Searching over the biaxial strain in the (111) plane for a wanted phonon-limited electron mobility at 300 K in the strained plane of Sr3SbN (Pm-3m)

At which biaxial strain in the (111) plane does the phonon-limited electron mobility at 300 K in the strained plane of Sr3SbN (Pm-3m) reach 134.0 cm²/(V s), within 1.0 cm²/(V s)? We answer this with calculations using PBEsol in Quantum ESPRESSO. For the mobility, the bands were fitted to HSE06 in VASP, and the electron–phonon couplings come from a GGA in Quantum ESPRESSO. Settings in between cannot be run. The allowed settings are 0, +0.8, +1.6 and +2.4 %.

We start at 0 %. The result is 142.4 cm²/(V s). The first run was made at an extreme setting. Its result was too high. That leaves only the settings on one side. The next choice is +1.6 %, which gives 126.4 cm²/(V s). The last two runs give a linear estimate of about +0.84 %. The nearest available setting is +0.8 %. There we get 133.5 cm²/(V s). The result agrees with 134.0 cm²/(V s) within the tolerance. The search ends after three runs.